This search determines the strain along [100] under uniaxial stress that brings the density of V3Bi3N8 (Pm) to 6.10 g/cm³, within 0.01 g/cm³. Calculations use PBE and are performed in VASP. Runs are available only at the following settings: -2.4, -1.2, 0, +1.2 and +2.4 %.

Run 1, at 0 %: 6.05 g/cm³. As stretching a crystal usually lowers its density, a value that is too low indicates on which side to continue. The next run uses −1.2 % and yields 6.11 g/cm³.

This meets the target within the tolerance, which concludes the search. Interpolation between the runs gives exactly 6.10 g/cm³ at about −1.00 %.